For Al5AsP4 (I-4), the biaxial strain in the (001) plane was sought at which the mean nearest-neighbour distance equalled 2.373 Å to within 0.001 Å. The runs used r2SCAN in GPAW. The set of settings at which runs could be made was restricted to -3, -2, -1 and 0 %.

The first run, at 0 %, gave 2.381 Å.

At this point the result was too high. It is known that stretching a crystal usually moves its atoms apart. The search therefore moved to -1 %, which gave 2.373 Å.

With the result within the tolerance around the target of 2.373 Å, the search was complete after two runs.